We looked for the pressure that brings the volume per atom of Li2O (antifluorite) to 8.23 Å³ (tolerance 0.02 Å³), calculating with rigid-ion Morse in LAMMPS 22 Jul 2025. We can carry out calculations at 0, 1.5, 3, 4.5 and 6 GPa, and at no other settings.

A first calculation at 1.5 GPa yields 8.14 Å³. Because pressure lowers the volume per atom, a result that is too low calls for a move towards 0 GPa. That run gives 8.24 Å³. Close enough to 8.23 Å³, so the search is complete. By interpolation, the value 8.23 Å³ itself lies at about 0.15 GPa.